At which strain along [0001] under uniaxial stress does the uniaxial stress of SiC (wurtzite) reach −7.36 GPa, within 2.00 GPa? I answer this with PW91 calculations in SIESTA. Only the settings -3, -1.5, +1.5 and +3 % can be calculated here.

My first run is at +3 % and yields 14.76 GPa. The value so far is too high. Since more stretching needs more tensile stress, I moved to −1.5 %, which gave −8.16 GPa. With this, the search is done. The result is within the tolerance, and it took two runs. Between the runs, interpolation gives about −1.34 % for exactly −7.36 GPa.